Determination of the strain along [001] under uniaxial stress yielding a specified minimum direct gap for BeS (zinc blende)

For BeS (zinc blende), the strain along [001] under uniaxial stress that brings the minimum direct gap to 5.51 eV within 0.01 eV was sought through calculations with PBE in VASP. Only the values -3, -2, -1 and 0 % can be sampled in the calculations.

The search was begun at 0 %, where 5.62 eV was obtained.

With the first run placed at the end of the range and its value found to be too high, the settings on one side were excluded. The calculation at −1 % followed and gave 5.60 eV.

Since the last step approached the target without reaching it, the setting was moved further, to −3 %, yielding 5.52 eV.

This lies within the tolerance, and the search was ended after three runs.